## Finding the pressure at which Cd2SeS (P3m1) reaches a given density

This search looked for the pressure that brought the density of Cd2SeS (P3m1) to 5.315 g/cm³, with a tolerance of 0.009 g/cm³, using PBE+D4 in CP2K 2026.2. Runs were possible only at the following settings: 0, 0.5, 1, 1.5 and 2 GPa.

Starting at 1 GPa, the calculated value was 5.266 g/cm³.

Because pressure raises the density, a result that was too low indicated which side to search next. The workflow ran 1.5 GPa and obtained 5.310 g/cm³. This value was accepted as within the tolerance, which ended the search.